The search concerns Ti3SiC2 (P6_3/mmc): which pressure gives a volume per atom of 11.95 Å³, within 0.02 Å³? It is carried out with r2SCAN in VASP. The available settings are limited to 0, 1.5, 3 and 6 GPa.

At 6 GPa, the first result is 11.69 Å³. The value so far is too low. Since pressure lowers the volume per atom, 3 GPa was run next. It gave 11.86 Å³. The last two runs, joined by a straight line, point to about 1.4 GPa. At 1.5 GPa, the nearest available, 11.95 Å³ is obtained. This result lies within the tolerance, so no further runs are needed. Total: three runs.